Search over strain along [001] under uniaxial stress for a target volume per atom in AlGaInAs3 (Cm)

The target is a volume per atom of 24.38 Å³ for AlGaInAs3 (Cm), within 0.01 Å³. To find the strain along [001] under uniaxial stress that gives it, runs with PBEsol in VASP were made. At present, runs can be set up at -1, -0.5, 0, +0.5 and +1 % only.

The first run, at 0 %, gives 24.46 Å³. So far the value is too high. Since stretching a crystal usually gives it more volume, the next setting lies on the side that corrects this, and -0.5 % gives 24.42 Å³.

According to a straight line through the last two runs, about -1.00 % should meet the target. The run at -1 %, the closest setting, gives 24.38 Å³. That is close enough to 24.38 Å³, so the search stops after three runs.